### Sn2O3 (R-3): matching a target lattice parameter a by varying the share of Sn replaced by Ge

The task was to set the share of Sn replaced by Ge so that Sn2O3 (R-3) had a lattice parameter a of 5.32 Å, within 0.02 Å. Calculations with r2SCAN+rVV10 in VASP answered it. The available settings were 0, 25, 50, 75 and 100 %. No others could be used.

First we tried 100 %. That gave 4.84 Å. The first run had used the setting at one end of the range. Its result was too low. Only settings on one side were left. The next was 50 %. It gave 5.23 Å.

We had moved the right way, though not enough. A run at 25 % gave 5.28 Å. From the last two runs, a straight line gave about 5 %. We took 0 %, the closest available. It gave 5.33 Å. This lay within the tolerance of the target, so we stopped.

The table shows each run in turn, from the first to the last.

```
share replaced (%)  a (Å)
100                  4.84
50                   5.23
25                   5.28
0                    5.33
```